Search over biaxial strain in the (001) plane for a target density in Ni6Ir2Si7Ge (Pm)

This entry tracks a search over biaxial strain in the (001) plane for Ni6Ir2Si7Ge (Pm). The target is a density of 8.077 g/cm³ within 0.004 g/cm³, and each run uses SevenNet-l3i5 in SevenNet 0.13.0. Of all possible settings, only -1, -0.5, 0, +0.5 and +1 % can be used in a run.

Run 1, at 0 %, comes out at 8.037 g/cm³. With the value too low and the fact that stretching a crystal usually lowers its density, -1 % is the next setting to run. It yields 8.078 g/cm³.

Close enough to 8.077 g/cm³. Done after two runs. Between the runs, interpolation places the exact target of 8.077 g/cm³ at about -0.976 %.